This search looks for the pressure that gives GaInAs2 (P-4m2) a lattice parameter a of 4.075 Å, with a tolerance of 0.006 Å. All runs use PET-MAD-S 1.6 in UPET 0.3.1. The available settings are limited to 0, 1.5, 3, 4.5 and 6 GPa.

The search starts at 0 GPa, which gives 4.153 Å. It is known that pressure usually shortens the lattice parameters. The value so far being too high, 1.5 GPa was chosen next and gave 4.118 Å. A linear estimate from the last two results puts the target near 3.3 GPa. The closest setting is 3 GPa, which gives 4.087 Å. Continuing in the same direction, the next run at 6 GPa gives 4.033 Å. The results at 3 GPa and 6 GPa bracket the target. At 4.5 GPa, between them, the value is 4.058 Å. No available setting meets the target of 4.075 Å. The results for the neighbouring settings 3 GPa and 4.5 GPa bracket it, but both lie outside the tolerance. 3 GPa comes closest, at 4.087 Å. A straight line between the two results crosses the target near 3.6 GPa.